We want the lattice parameter a of WTe2 (single layer) to be 3.62 Å, within 0.01 Å. The question is which share of W replaced by Nb gives this. Calculations with r2SCAN in VASP 6.6.1 answer it. Only the following settings can be computed: 0, 25, 50, 75 and 100 %.

The first setting is 100 %. The value there is 3.71 Å. Since the first run sits at the end of the range and gives a value that is too high, only one direction is open. We try 75 %. This gives 3.67 Å. By a linear estimate, the target is reached at about 44 %. We take 50 %, the nearest setting. The run gives 3.62 Å. The target of 3.62 Å is reached within the tolerance. The search ends after three runs.